# Finding the biaxial strain in the (0001) plane that gives SiP2O7 (P6_3/m) a target volume per atom

The question here is at which biaxial strain in the (0001) plane the volume per atom of SiP2O7 (P6_3/m) reaches 11.974 Å³, within 0.030 Å³, and we answer it with PET-OMAD-S calculations in UPET 0.3.1. The settings open to us are -1, 0, +1 and +2 %, and no runs are possible in between.

A first run at 0 % comes out at 11.771 Å³. Our current value is too low. Physics points the way here: stretching a crystal usually gives it more volume. Following that, we moved to +1 % and obtained 11.974 Å³. This lies within the tolerance of the target, so the search ends here, after two runs.